What pressure brings the lattice parameter c of InCuSn (P4mm) to 12.0354 Å? We accept anything within 0.0100 Å and find it with PBEsol calculations in VASP 6.6.1. The list of possible settings is short: 0, 1, 2 and 4 GPa. Nothing outside that list can be run.

A first run at 1 GPa gives 11.9638 Å.

Here the physics tells us where to go: pressure usually shortens the lattice parameters. Our value is too low, so we step to 0 GPa and get 12.0325 Å. This result is close enough to the target of 12.0354 Å, which ends the search.